Using HSE06@PBE in GPAW, we look for the biaxial strain in the (0001) plane at which ZrCdB2O6 (R-3) reaches a minimum direct gap of 6.195 eV, allowing 0.020 eV either way. We relaxed the structures with PBE first and then ran the calculations on them. Only a fixed set of settings is available for runs, namely -1, 0, +1 and +2 %.

At 0 %, the first calculation gives 6.076 eV. The value is too low, but one run does not show the direction. We try +1 % next and get 5.924 eV. A linear estimate based on the last two runs lands at about -0.8 %. The run at the nearest setting, -1 %, gives 6.206 eV. This falls inside the tolerance, so the search is finished.